Runs with RPBE in SIESTA 5.4.2 are used to find the strain along [0001] under uniaxial stress at which KAgMo2C2 (P-6m2) reaches a transverse strain of −0.29 %. A deviation of up to 0.03 % is accepted. The settings available for runs are -1.5, -0.75, +0.75 and +1.5 %, and no others.

At −1.5 %, the first run yields 0.27 %. So far the result is too high. Since a crystal that is stretched in one direction usually shrinks across it, the next run uses +0.75 %. The result is −0.16 %. A straight line through the two latest points suggests +1.43 %. Running at +1.5 %, as close as the settings allow, gives −0.30 %. This result meets the target. The search stops after three runs.